Our question: among 13 crystals of space group Pmm2, which one has a mean nearest-neighbour distance of 2.508 Å, to within 0.040 Å? Each candidate is calculated separately with PBE in VASP.

Each candidate's mean atomic mass is known in advance and appears in the table.

| candidate | mean atomic mass (u) |
|---|---|
| Hf2SiSnO8 | 52.6 |
| B4SbAs2P | 43.2 |
| Ni3Pd3Sn2 | 91.6 |
| NaLaAl2Ge2 | 60.2 |
| CaZnCu4O6 | 38.0 |
| ZrAl2Ge | 54.5 |
| HfVW2Si4 | 88.7 |
| CuAu5Sn2 | 160.7 |
| LiTi2AlO6 | 22.6 |
| Al2In2Sb3N | 82.9 |
| HfTaNb2Si4 | 82.2 |
| GaIn3Sb3N | 99.2 |
| FeCo7 | 58.5 |

A useful pattern from earlier results: among crystals of space group Pmm2, a higher mean atomic mass mostly comes with a larger mean nearest-neighbour distance. We will use this as a guide.

We start with HfTaNb2Si4. The calculation gives 2.631 Å. To bring the value down toward the target, we try FeCo7, with a lower mean atomic mass of 58.5 u. The result is 2.481 Å. This crystal matches the target closely enough, and the search is complete.